Which of the crystals that contain germanium has the transverse speed of sound we are after

The question was which of 11 crystals that contain germanium has a transverse speed of sound of 2.67 km/s, within 0.08 km/s. I calculated the transverse speed of sound one candidate at a time with PET-MAD-S 1.6 in UPET 0.3.1. From calculations done before, the volume per atom of each candidate is as follows:

```json
[
  {"candidate": "BaScGeH (P-6m2)", "volume per atom (Å³)": 22.930},
  {"candidate": "TaWGe4 (P4/mmm)", "volume per atom (Å³)": 15.496},
  {"candidate": "Cd2Ge2As3P (C2)", "volume per atom (Å³)": 24.524},
  {"candidate": "TiVSiGe (Pm)", "volume per atom (Å³)": 14.390},
  {"candidate": "Li8GeO6 (P6_3cm)", "volume per atom (Å³)": 9.211},
  {"candidate": "W3GeO8 (Pmmm)", "volume per atom (Å³)": 10.688},
  {"candidate": "Ti4InGeC2 (P-6m2)", "volume per atom (Å³)": 14.158},
  {"candidate": "MoGeS4 (Imma)", "volume per atom (Å³)": 19.968},
  {"candidate": "Ge2SnN4 (R3m)", "volume per atom (Å³)": 11.019},
  {"candidate": "LiHfGe (I4/mmm)", "volume per atom (Å³)": 17.246},
  {"candidate": "Si4Ge4Sn3Pb (P1)", "volume per atom (Å³)": 25.841}
]
```

For crystals that contain germanium, previous results suggest that the volume per atom and the transverse speed of sound mostly move in opposite directions. Candidates with a larger volume per atom should therefore have a lower transverse speed of sound, and I chose on that basis.

Starting with Si4Ge4Sn3Pb, I got a transverse speed of sound of 2.44 km/s. Since the result was too low, I moved to a crystal with a smaller volume per atom, BaScGeH (22.930 Å³), and got 2.60 km/s. That matches the target of 2.67 km/s, so the search among the crystals ended here after two runs.